Goal: find the biaxial strain in the (001) plane at which the volume per atom of MgZn2O3 (Cm) equals 11.697 Å³ to within 0.010 Å³. Method: rigid-ion Morse calculations in LAMMPS 22 Jul 2025. Only the following settings can be used in a run: -1.5, -0.75, 0, +0.75 and +1.5 %.

Starting at 0 %, the calculation gives 11.772 Å³. The next run uses −1.5 % and gives 11.618 Å³. This choice follows from two facts: the value so far is too high, and stretching a crystal usually gives it more volume.

The linear estimate from the last two runs is about −0.73 %. At −0.75 %, the nearest available setting, the result is 11.698 Å³. The value is close enough to the target of 11.697 Å³, so no further run is needed.